## Determination of the pressure at which ZrH2 (I4/mmm) attains a specified lattice parameter c

Calculations with r2SCAN in VASP 6.6.1 are carried out at several values of the pressure until the lattice parameter c of ZrH2 (I4/mmm) lies within 0.0100 Å of 4.2801 Å. Calculations are available at the following settings only: 0, 5, 10 and 15 GPa.

Starting at 0 GPa, one obtains 4.4232 Å. Given that pressure usually shortens the lattice parameters, a value that is too high points towards 10 GPa. The run at that setting gives 4.2748 Å. This falls within the tolerance of the target, so the search ends. By interpolation between runs, the setting for exactly 4.2801 Å is roughly 9.64 GPa.